### Which of the crystals that contain tantalum has the wanted density of states near the Fermi level?

I searched 12 crystals that contain tantalum for one with a density of states near the Fermi level of 0.42 states/eV per atom, allowing 0.03 states/eV per atom either way. The density of states near the Fermi level of each candidate came from a separate PBEsol calculation in GPAW. Earlier calculations give the mean nearest-neighbour distance for every candidate, listed here:

```
candidate              mean nearest-neighbour distance (Å)
Ta2Se5 (Cmmm)                                         2.49
TiTa2VC4 (P2/m)                                       2.15
TaAlCo (Cmmm)                                         2.65
TiTa (P4/nmm)                                         2.80
TaNbSiC (R3m)                                         2.31
TaWSiC (P3m1)                                         2.30
HfTaSiGe (Pm)                                         2.55
TaNbMo (P3m1)                                         2.75
TiTaSi (half-Heusler)                                 2.64
ZrTaSi2 (Pmmm)                                        2.65
TaCu (C2/m)                                           2.50
TaB (rock salt)                                       2.28
```

For crystals that contain tantalum, earlier results suggest a trend: the mean nearest-neighbour distance and the density of states near the Fermi level tend to rise together, so those with a larger mean nearest-neighbour distance mostly have a higher density of states near the Fermi level. This guides which one to pick. Starting with TaAlCo, the calculated density of states near the Fermi level is 0.79 states/eV per atom. Too high, so the next choice is a crystal whose mean nearest-neighbour distance is smaller. That is Ta2Se5, at 2.49 Å, and it comes out at 0.58 states/eV per atom. The last two results, joined by a straight line, reach the target at a mean nearest-neighbour distance near 2.37 Å. TaNbSiC is the nearest remaining candidate, at 2.31 Å, and comes out at 0.67 states/eV per atom. The rule of thumb did not hold for TaNbSiC, whose value moved away from the target. The mean nearest-neighbour distance is only part of the picture, and the search goes on. Since the value is too high, we choose TiTa2VC4, whose mean nearest-neighbour distance is smaller, at 2.15 Å. Its result is 0.40 states/eV per atom. This crystal is the answer, since its result is within the tolerance of the target.